### Tuning the mean nearest-neighbour distance of Ti4CN3 (Cmmm) through the biaxial strain in the (100) plane

We look for the biaxial strain in the (100) plane that gives Ti4CN3 (Cmmm) a mean nearest-neighbour distance of 2.098 Å, within 0.001 Å, using GFN1-xTB calculations in tblite. The available runs cover -1, -0.5, 0, +0.5 and +1 % and nothing in between.

A first run at +0.5 % returns 2.107 Å. It is known that stretching a crystal usually moves its atoms apart. With the current value too high, the search moves to 0 % and obtains 2.106 Å. The direction was right, but the step was too short. A run at -0.5 %, further along, yields 2.098 Å. This result falls inside the tolerance, and the search stops here.

Here are all the runs from this search, in the order they were carried out.

```
strain (%)  mean nearest-neighbour distance (Å)
0.5                                       2.107
0                                         2.106
-0.5                                      2.098
```